For V3Bi3N8 (Pm), runs with PBE in the unnamed plane-wave code search for the strain along [100] under uniaxial stress that brings the volume per atom to 16.62 Å³, within 0.01 Å³. Sampling is restricted to -2.4, -1.6, -0.8 and 0 %, with nothing in between.

At 0 %, the first run gives 16.78 Å³.

The value so far is too high. Since stretching a crystal usually gives it more volume, the next run moves to -1.6 %, which gives 16.62 Å³. This falls within the tolerance, so the search for 16.62 Å³ ends with two runs.